The question for Hf3Nb2N5 (R-3m) is which pressure gives a mean nearest-neighbour distance of 2.189 Å within 0.001 Å. Runs with PET-OMAD-S in UPET settle it. The available runs cover 0, 3, 6 and 12 GPa and no other settings.

We start at 0 GPa and obtain 2.217 Å. The current result is too high, and pressure usually brings the atoms closer together. The search accordingly continues with 6 GPa and obtains 2.202 Å. From the last two runs, a linear estimate gives 11.2 GPa. At 12 GPa, the closest available setting, the result is 2.189 Å. That meets the target of 2.189 Å within the tolerance. The search ends after three runs.